At what strain along [001] under uniaxial stress does the volume per atom of W2MoSi5Ge (Cm) come to 14.09 Å³ within 0.01 Å³? I determined this with SevenNet-0 calculations in SevenNet 0.13.0. The available runs cover -3, -1.5, 0, +1.5 and +3 % and nothing in between.

The run at -3 % comes out at 13.84 Å³.

At this point the value was too low, and it is known that stretching a crystal usually gives it more volume. Following that, I tried -1.5 %, which gave 13.90 Å³.

The linear estimate from the last two points is +3.2 %. I take +3 % as the nearest available setting. It gives 14.09 Å³.

This result meets the target within the tolerance, and three runs were enough.

Each run discussed in this entry appears in the following table, in the order it was made.

| strain (%) | volume per atom (Å³) |
|---|---|
| -3 | 13.84 |
| -1.5 | 13.90 |
| 3 | 14.09 |